### Finding among crystals of three elements a crystal with a target minimum direct gap

The exercise asked which of 12 crystals of three elements had a minimum direct gap of 0.843 eV, within 0.200 eV. The minimum direct gap was calculated with HSE03 in VASP, one candidate at a time. We took the crystal structures as previously relaxed with PBEsol.

For every candidate, the mean atomic mass had been known beforehand. The table below gave it.

| candidate | structure | mean atomic mass (u) |
|---|---|---|
| ZnSiO3 | R-3 | 28.29 |
| Cd2AsI | R3m | 106.66 |
| ScTaO4 | Pmn2_1 | 48.32 |
| In3AsP2 | P3m1 | 80.22 |
| GaAlSb2 | Cm | 85.06 |
| Al2InN3 | Immm | 35.13 |
| Hf3GeO8 | C2 | 61.34 |
| AgBiSe2 | R-3m | 118.70 |
| Ga2InP3 | I-4m2 | 57.86 |
| SrHCl | P6_3/mmc | 41.36 |
| Sr3AsCl3 | Pm-3m | 63.45 |
| MgIn2S4 | spinel | 54.60 |

For crystals of three elements, earlier results indicated that a higher mean atomic mass mostly went with a smaller minimum direct gap. We used this to choose among the candidates. The search started with ZnSiO3. Its minimum direct gap was 5.810 eV. The last value exceeded the target, so GaAlSb2, with its higher mean atomic mass of 85.06 u, was calculated next, giving 0.939 eV. With the value inside the tolerance around the target of 0.843 eV, this crystal was the answer, found after two runs.